Among 12 crystals of space group P3m1, one with an elastic constant C44 of 15 GPa, within 3 GPa, is sought. Each candidate gets a separate PET-OMat-S calculation in UPET.

Earlier calculations give the mean nearest-neighbour distance of each candidate:

| candidate | mean nearest-neighbour distance (Å) |
|---|---|
| Co7Pd3 | 2.510 |
| AlGa5SbP5 | 2.407 |
| InTlSbN | 2.430 |
| ZnCd5Se4S2 | 2.587 |
| HfMoC | 2.182 |
| MgZn5Te3Se3 | 2.548 |
| In2NiAu | 2.686 |
| Al2NiRh | 2.458 |
| AlGaAuP3 | 2.382 |
| FeNiPt | 2.543 |
| MnCrGeP | 2.337 |
| CdSn2Te2Se | 2.996 |

Within crystals of space group P3m1, earlier results indicate that the elastic constant C44 is mostly lower where the mean nearest-neighbour distance is larger. This guides which candidate comes next. First calculated is Al2NiRh: 59 GPa. Since the result lies above the target, In2NiAu comes next, with a larger mean nearest-neighbour distance of 2.686 Å. Its value is 0 GPa. The last two results, joined by a straight line, place the target at a mean nearest-neighbour distance of about 2.628 Å. ZnCd5Se4S2, at 2.587 Å, is nearest and gives 15 GPa. With this result, the crystal sought is found after three runs.